The task: among 10 crystals of space group P-31m that contain oxygen, find one with an elastic constant C13 of 89.0 GPa, give or take 2.0 GPa. Each candidate is calculated separately with SevenNet-0, using SevenNet.

For each candidate, the mean nearest-neighbour distance is known from earlier calculations and is shown in the table.

| candidate | mean nearest-neighbour distance (Å) |
|---|---|
| Cu5Pb2O6 | 1.976 |
| Au5Pb2O6 | 2.151 |
| PbSb2O6 | 2.088 |
| ZrGe2O6 | 1.937 |
| NiAs2O6 | 1.892 |
| NiSb2O6 | 2.035 |
| Sn6O | 2.435 |
| Na5Pb2O6 | 2.188 |
| PbAs2O6 | 1.952 |
| NiP2O6 | 1.767 |

Among crystals of space group P-31m that contain oxygen, a larger mean nearest-neighbour distance has mostly gone with a lower elastic constant C13 in earlier results, which tells us where to look.

1. Our first calculation is for Au5Pb2O6, and it gives an elastic constant C13 of 75.4 GPa.
2. Since the result is too low, PbSb2O6 comes next. Its mean nearest-neighbour distance of 2.088 Å is smaller. The calculation gives 50.4 GPa.
3. So PbSb2O6 did not behave as the rule of thumb predicts. The mean nearest-neighbour distance does not tell the whole story, but we continue the search. Since the result is too low, NiAs2O6 comes next. Its mean nearest-neighbour distance of 1.892 Å is smaller. The calculation gives 63.8 GPa.
4. Being below the target, the result points to a smaller mean nearest-neighbour distance. For NiP2O6 (mean nearest-neighbour distance 1.767 Å), the calculation gave 90.4 GPa.

The result is close enough, so the search can stop here with this crystal.